**Finding the share of Se replaced by O that gives ZnSe (zinc blende) a wanted volume per atom**

Our aim is to tune the share of Se replaced by O until the volume per atom of ZnSe (zinc blende) equals 22.228 Å³ within 0.500 Å³, with every step computed using PET-OMAD-S in UPET 0.3.1. A run is possible at each of 0, 25, 50, 75 and 100 %, and these are the only settings we can use.

A first calculation at 50 % returns 16.389 Å³. Because the value falls short of the target and one point alone does not reveal the trend, we add a run at 0 %, which yields 22.375 Å³.

The result is close enough to the target value of 22.228 Å³ to fall within the tolerance, and the search is complete after two runs. By interpolating between the results, we estimate that 22.228 Å³ exactly would correspond to about 1.2 %.